At which share of As replaced by Si does the maximum gap near the Fermi level of As2Se3 (sheet) reach 0.820 eV, within 0.020 eV? We answer this with r2SCAN calculations in GPAW. Settings available for runs: 0, 6.25, 12.5 and 25 %. Intermediate values are not covered.

The first run, at 6.25 %, gives 0.610 eV.
Too low, but one run alone gives no direction. A second run at 12.5 % gives 0.594 eV.
That moved away from the target. We turn around and run at 0 %, which gives 0.810 eV.
This meets the target of 0.820 eV within tolerance, and the search ends after three runs in total.

The table below lists all runs described above, in the order in which they were made.

```
share replaced (%)  max. gap near the Fermi level (eV)
6.25                                             0.610
12.5                                             0.594
0                                                0.810
```